Among 11 crystals of space group Fm-3m, the workflow seeks one with a band gap within 0.20 eV of 5.31 eV, calculating the band gap with HSE06@PBE in GPAW for one candidate at a time. All calculations use structures relaxed earlier with PBE. Candidates and their known mean atomic mass:

| candidate | mean atomic mass (u) |
|---|---|
| Na6CdCl8 | 35.6 |
| Ba2CaMoO6 | 50.7 |
| NaLaSn2O6 | 49.5 |
| LiLaSn2O6 | 47.9 |
| Sr2AlSbO6 | 42.0 |
| KLaSn2O6 | 51.1 |
| Sr2NbGaO6 | 43.4 |
| Cs2InAgCl6 | 70.1 |
| TaSn2BiO6 | 72.3 |
| Cs2NaYF6 | 49.2 |
| RbIn2MoF6 | 52.5 |

Among crystals of space group Fm-3m, earlier results show that a higher mean atomic mass mostly goes with a smaller band gap. This guides the choice of candidates.

1. The search starts with KLaSn2O6, whose band gap comes out as 2.81 eV.
2. This is too low, so the next candidate has a lower mean atomic mass: Na6CdCl8, with 35.6 u. It gives 5.40 eV.

This crystal is the one sought, and the search ends.